### The pressure needed for a set c-axis product of resistivity and mean free path of Ta2C (CdI2 type)

At which pressure does the c-axis product of resistivity and mean free path of Ta2C (CdI2 type) reach 19.758 ×10⁻¹⁶ Ω m², within 0.009 ×10⁻¹⁶ Ω m²? Answered by PBEsol calculations in the unnamed plane-wave code. Runs are possible only at 0, 3, 6 and 9 GPa.

At 3 GPa the result is 19.837 ×10⁻¹⁶ Ω m².

Above target, direction unknown. Second run at 6 GPa: 19.761 ×10⁻¹⁶ Ω m².

This lies within tolerance. No further runs are needed.